Calculations with PBE in VASP determine the strain along [001] under uniaxial stress at which Si4Ge3SnC2 (Cm) has a density of 4.521 g/cm³, to within 0.005 g/cm³. The available settings are limited to -2, -1, 0, +1 and +2 %.

The search begins at 0 %, with a result of 4.510 g/cm³.

The value is too low. Since stretching a crystal usually lowers its density, the next setting is -1 %, which gives 4.537 g/cm³.

No setting meets the tolerance. The target 4.521 g/cm³ lies between the results of the neighbouring settings -1 % and 0 %, but neither is close enough. The closest is 0 %, at 4.510 g/cm³. Linear interpolation between the two reaches the target at about -0.4 %.